The aim here is to find the strain along [001] under uniaxial stress at which the transverse strain of Mn3Ge (Cu3Au type) reaches -0.68 %, within 0.10 %. Calculations with PBEsol in GPAW 26.7.0 provide the answer. Runs are available at -3, -1.5, +1.5 and +3 % and at no other settings.

To begin with, a run at +3 % gives -1.19 %. So far the result is too low. Physics offers a guide here: a crystal that is stretched in one direction usually shrinks across it. Following that hint, the next run uses +1.5 % and yields -0.61 %. This is within the tolerance of the target value, so no further runs are needed. Judging by interpolation between the runs, exactly -0.68 % lies at around +1.68 %.